At which share of Sn replaced by Ga does the distance to the site's neighbours of SiSn (Cm) reach 2.4434 Å, within 0.0010 Å? LDA calculations in CP2K 2026.2 answer this. Runs are possible at 0, 6.25, 12.5 and 25 %, and at no other setting.

The first run, at 6.25 %, gives 2.4469 Å. Since the value is too high and the direction unknown, we add a run at 25 %. It returns 2.4379 Å.

The linear estimate from the last two runs points to about 13.5 %. We run at 12.5 %, the closest available setting, and obtain 2.4439 Å. The result meets the target 2.4434 Å within the tolerance, and we stop here after three runs.